## Films that contain vanadium and the search for a wanted surface energy

Using PBE in Quantum ESPRESSO, we calculate the surface energy of 8 films that contain vanadium one after the other until one reaches 0.6 J/m² within 0.1 J/m².

The table below lists the mean nearest-neighbour distance for every candidate, taken from earlier calculations.

```
candidate     crystal structure    film  mean nearest-neighbour distance (Å)
TaVP2(010)                 Imm2   9.9 Å                                 2.41
VNi4Mo(100)                C2/m   4.2 Å                                 2.45
HfVSi4(010)                Amm2   7.1 Å                                 2.48
VTlC2(11-20)                R3m   3.5 Å                                 1.91
V2AlC(10-10)           P6_3/mmc  10.1 Å                                 2.17
YVO4(001)                I4_1/a   8.5 Å                                 1.83
V3B2(100)                P4/mbm   8.6 Å                                 2.04
VMnO4(100)                 Cmmm  12.7 Å                                 1.84
```

For films that contain vanadium, previous results indicate that mean nearest-neighbour distance and surface energy mostly rise together, so that a larger mean nearest-neighbour distance points to a higher surface energy. This serves as a guide in the search.

The first candidate is V2AlC(10-10), and its surface energy comes out as 3.1 J/m².

This result is too high, so we turn to a crystal with a smaller mean nearest-neighbour distance: YVO4(001), whose mean nearest-neighbour distance is 1.83 Å. It gives 0.6 J/m².

Here the result agrees with the target of 0.6 J/m², which identifies this crystal as the one sought.